The question is which of 14 crystals that contain zinc has a density of 7.2 g/cm³ within 0.1 g/cm³. To answer it, we calculate the density with PBEsol in VASP 6.6.1, taking the candidates one by one.

The table below lists the mean atomic mass of every candidate, which is known in advance.

| candidate | structure | mean atomic mass (u) |
|---|---|---|
| LiZnPO4 | Pnma | 23.90 |
| Zn2BeHgTe4 | Pmm2 | 106.35 |
| CaZnCd2F8 | Immm | 40.19 |
| Zn3Hg2Te3S2 | Cm | 104.42 |
| Zn5Sb | R32 | 74.78 |
| Zn2PbSe2S | P-3m1 | 87.99 |
| MgZn3Se2S2 | Fmm2 | 55.31 |
| CaZnO2 | P-4m2 | 34.36 |
| TiZnCu2S4 | I-42m | 46.07 |
| MgZnHg2Te4 | Pmm2 | 125.16 |
| Zn2PI | R-3m | 72.16 |
| Zn3HgTe2Se2 | Pmm2 | 101.23 |
| ZnCl2 | Pna2_1 | 45.43 |
| Zn2AlAgSe4 | I-42m | 72.69 |

Our choice is guided by earlier results for crystals that contain zinc, in which a higher mean atomic mass mostly went along with a higher density.

The first candidate is Zn5Sb, and the calculation gives a density of 6.7 g/cm³. As the last result is too low, we pick Zn2PbSe2S, whose mean atomic mass of 87.99 u is higher, and find 7.2 g/cm³. With this result inside the tolerance, we have found the crystal we were looking for.